To find the share of Ni replaced by Pt at which Ni (fcc) has a net spin moment per atom of 0.620 μB (within 0.008 μB), I ran PBE calculations in FLEUR MaX-R8.1. Runs are restricted to the following settings: 0, 25, 50 and 75 %.

The first run is at 0 % and gives 0.640 μB. The opening run was at the limit of the settings and gave too high a value. All other settings are therefore on the same side, and 25 % came next. It returned 0.619 μB.

With this result inside the tolerance, the search is complete after two runs. The runs, interpolated, place exactly 0.620 μB at around 23.8 %.